Target Young's modulus of Nb3Co8 (C2/m) and the corresponding share of Co replaced by Ni

The task is to find the share of Co replaced by Ni at which the Young's modulus of Nb3Co8 (C2/m) reaches 243.28 GPa, to within 0.60 GPa. Calculations with MACE-MPA-0 in MACE 0.3.16 are used to answer it. The settings that can be calculated are 37.5, 62.5, 87.5 and 100 %. Values in between cannot be run.

The initial run was made at 87.5 % and gave 246.38 GPa. That is too high. To establish the direction, a second run at 100 % was made, giving 243.53 GPa. This is within tolerance of the target, so the search ends after two runs.